The task is to find, among 15 crystals of space group Pmm2, one whose band gap equals 1.85 eV within 0.10 eV. Calculations with LDA in GPAW are done one candidate at a time. The structures used here come from an earlier relaxation with PBEsol.

We already know the mean atomic mass of all candidates. It is listed below.

| candidate | mean atomic mass (u) |
|---|---|
| LaGaPt2Ge | 134 |
| Ba2HfTiO6 | 60 |
| Ba2ScTaO6 | 60 |
| Ca2ScTaO6 | 40 |
| ZrTiGe2O6 | 38 |
| Ba2NbBiO6 | 67 |
| Cu3Pd3Sn2 | 93 |
| Y2HfNb | 112 |
| Ti2AuPd | 100 |
| Co2NiPtSi4 | 60 |
| Ba2TaBiO6 | 76 |
| Co3Ni2Pt3 | 110 |
| LaPt2GeAs | 135 |
| Ba2LaTaO6 | 69 |
| Sr2ScTaO6 | 50 |

For crystals of space group Pmm2, earlier results indicate that the mean atomic mass and the band gap tend to move in opposite directions. This informs which candidate to try.

We begin with Co3Ni2Pt3. The result is 0.00 eV.

The value is too low. A lower mean atomic mass is called for, so Ba2HfTiO6 comes next (60 u). The result is 2.36 eV.

A straight line through the two latest results suggests a mean atomic mass of about 71 u. Since Ba2LaTaO6 lies nearest, at 69 u, it is calculated next. The value is 2.82 eV.

The result for Ba2LaTaO6 moved away from the target, against the rule of thumb. The mean atomic mass is not all that counts. The search continues. Since the value lies above the target, Ti2AuPd is chosen for its higher mean atomic mass of 100 u. Its result is 0.00 eV.

A straight line through the last two results puts the target at a mean atomic mass of about 80 u. Of the remaining candidates, Ba2TaBiO6 comes nearest, at 76 u. It gives 1.79 eV.

This crystal meets the requirement, and the search ends.